This search looks for the share of Te replaced by Se that brings the density of AlAgTe2 (I-42d) to 5.13 g/cm³, within 0.02 g/cm³, using r2SCAN in the unnamed code. Calculations are available at 0, 50, 75 and 100 % and at no other settings.

The first run, at 100 %, gives 4.94 g/cm³.

50 % comes next, because the first run, made at an extreme setting, gave too low a value and left settings on one side only. Result: 5.14 g/cm³.

This is within the tolerance, so the search ends.